The task is to find a pressure for CdSe (wurtzite). At that pressure, the shortest interatomic distance should be 2.38 Å, within 0.02 Å. Calculations with PBE in the unnamed plane-wave code answer this. The settings at which a calculation may be performed are restricted to -2, -1, 0, 0.9, 2.1, 9, 15, 22.5 and 30 GPa.

At 15 GPa, the first run yields 2.50 Å. So far the result was too high. It is known that pressure usually brings the atoms closer together. That pointed to 30 GPa as the next setting. The run gave 2.37 Å. This result is within the tolerance. In total the search used two runs.